We search for the share of S replaced by Te that brings the lattice parameter c of CuInS2 (I-42d) to 12.17 Å ± 0.07 Å, using PET-OMat-S in UPET. The accessible settings are limited to 0, 25, 50, 75 and 100 %.

Starting from 0 % gives 11.19 Å. At the end of the range, the first run fell short of the target. That leaves the settings on one side only. With 25 %, the result is 11.54 Å. A straight line through the two latest results crosses the target at roughly 70 %. With 75 % as the nearest available setting, the run gives 12.21 Å. The tolerance is met, and the search concludes.